Which of the crystals with the antifluorite structure has the band gap we are after

Here is the search for a band gap of 3.14 eV, within 0.08 eV, among 10 crystals with the antifluorite structure. Each candidate was calculated in turn with LDA (VWN) in FLEUR MaX-R8.1. The crystal structures were relaxed with r2SCAN before these calculations. Each candidate's mean atomic mass was known in advance:

\begin{tabular}{lr}
\hline
candidate & mean atomic mass (u) \\
\hline
Al2Pt & 83.0 \\
K2Te & 68.6 \\
Be2C & 10.0 \\
In2Au & 142.2 \\
Li2S & 15.3 \\
Ca2C & 30.7 \\
Al2Ir & 82.1 \\
Mg2Si & 25.6 \\
Rh2P & 78.9 \\
Al2Co & 37.6 \\
\hline
\end{tabular}

To choose, I relied on what earlier results show for crystals with the antifluorite structure: where the mean atomic mass is higher, the band gap is mostly smaller.

1. I started with In2Au, which gave 0.00 eV.
2. Too low, so I picked Ca2C, whose mean atomic mass of 30.7 u is lower. Its result was 0.20 eV.
3. With the result too low, Li2S came next because of its lower mean atomic mass (15.3 u). It gave 3.17 eV.

Since this is within the tolerance, this crystal is the answer, found after three runs.